# Choosing among crystals of space group P-62m to match a set maximum zone-centre phonon frequency without LO shift

Using SevenNet-l3i5 in SevenNet 0.13.0, we look through 12 crystals of space group P-62m one by one for a maximum zone-centre phonon frequency without LO shift of 449.7 cm⁻¹, within 7.0 cm⁻¹.

We already have the volumes per atom of all the candidates from earlier work:

```
candidate  volume per atom (Å³)
Y3CF5                    14.402
Mg4AsBr5                 29.621
FeCuP                    11.886
Co2NiPdP2                11.893
ZrNiP                    14.467
FeRhGe                   14.454
Mg4AsCl5                 25.617
FePtP                    13.983
Mg4AsI5                  35.903
CuRhP                    12.672
PdPtGe                   15.778
PdIrGe                   15.433
```

The choice is guided by earlier results for crystals of space group P-62m, in which candidates with a larger volume per atom mostly have a lower maximum zone-centre phonon frequency without LO shift. For ZrNiP, the first candidate, the calculated maximum zone-centre phonon frequency without LO shift is 311.5 cm⁻¹. This is below the target, so we move to a crystal with a smaller volume per atom, namely FeCuP (11.886 Å³), which gives 448.2 cm⁻¹. This is the crystal in question, found after two runs.